The question is at which biaxial strain in the (001) plane the volume per atom of Zn2BeHgTe4 (C2) reaches 28.46 Å³, within 0.04 Å³. This is answered by calculations with PBEsol in VASP 6.6.1. The available settings are limited to 0, +0.8, +1.6 and +2.4 %.

A first calculation was made at +2.4 %, giving 28.78 Å³.

The value so far is too high. Since stretching a crystal usually gives it more volume, the next run uses +0.8 %, which gives 28.19 Å³.

A straight line through the last two runs reaches the target at about +1.53 %. The nearest available setting is +1.6 %, which gives 28.48 Å³.

With this, the tolerance is satisfied and the search was stopped.